### Crystals of 5 elements and the search for a wanted band gap

We look among 8 crystals of 5 elements for one whose band gap equals 6.6 eV to within 0.2 eV. Each candidate in turn receives an evGW0@PBEsol calculation in VASP. We take the crystal structures from relaxations carried out beforehand with HSE06. For every candidate the mean atomic mass is already known. The table gives it.

```
candidate      structure  mean atomic mass (u)
YScAlInN4           P2/m                    41
Al3B3SbP2N3         P31m                    28
Na2InH4ClO4       P4/nmm                    22
ZnGa2CdCu2S6          P1                    53
Na2InH4IO4        P4/nmm                    30
Na2InH4O4F        P4/nmm                    21
Na2InH4BrO4       P4/nmm                    26
Al3Ga3Sb2As3P         Cm                    66
```

The choice of the next candidate follows a trend seen in earlier results for crystals of 5 elements: a higher mean atomic mass mostly comes with a smaller band gap. For Al3B3SbP2N3, our first candidate, the calculation yields 1.4 eV. This result is too low, so we turn to a crystal with a lower mean atomic mass: Na2InH4O4F, whose mean atomic mass is 21 u. It gives 6.6 eV. The crystal therefore satisfies the condition, and the search stops here.